### Which pressure gives Sr2HfTiO6 (P4/mmm) the volume per atom we want

This search looks for the pressure that gives Sr2HfTiO6 (P4/mmm) a volume per atom of 12.6 Å³, within 0.1 Å³. All runs use PET-OMat-S in UPET. The available settings are 0, 5, 10, 15 and 20 GPa, and no others can be run.

Starting at 0 GPa, we get 13.2 Å³.

The value so far is too high. Since pressure lowers the volume per atom, the next setting to try is 5 GPa, and it gives 12.8 Å³.

The last step went the right way but not far enough, so we go further, to 15 GPa. It gives 12.2 Å³.

A straight line through the last two runs reaches the target at about 8.3 GPa. The nearest available setting is 10 GPa, which gives 12.5 Å³.

This falls inside the tolerance, so the search is finished.